# Screening of crystals that contain oxygen by band gap

Among 16 crystals that contain oxygen, the one with a band gap of 2.63 eV, within 0.20 eV, was sought. The band gap was calculated for one candidate at a time with HSE06@PBE in GPAW. The geometries were taken from an earlier relaxation with PBEsol. Known values of mean atomic mass for the candidates are given in the table.

| candidate | mean atomic mass (u) |
|---|---|
| LiZr2BiO6 (C2/m) | 49 |
| CsCdP3O6 (R3) | 39 |
| Li2Ta2PbO7 (I4/mmm) | 58 |
| Sr2HfSnO6 (Fm-3m) | 57 |
| HfSiO4 (I4_1md) | 45 |
| TaNbAg2O6 (P4/m) | 59 |
| Mg2SiO4 (Imma) | 20 |
| Ca4SeO3 (Pm-3m) | 36 |
| Rb2NaAuO (P4/mmm) | 81 |
| MgWO4 (P2/c) | 45 |
| ZrSiO4 (P2) | 31 |
| BiSbO4 (P2_1/c) | 66 |
| Sr2HfGeO6 (Fm-3m) | 52 |
| Al2O3 (R-3) | 20 |
| ZnWO4 (F-43m) | 52 |
| BPO4 (P1) | 18 |

The selection was guided by earlier results for crystals that contain oxygen, in which a higher mean atomic mass is mostly accompanied by a smaller band gap.

1. For HfSiO4, the first candidate, the calculation gave 5.27 eV.
2. The target having been exceeded, BiSbO4 was chosen for its higher mean atomic mass of 66 u. Its calculation gave 2.64 eV.

The result matches the target of 2.63 eV, and the search among the crystals was ended.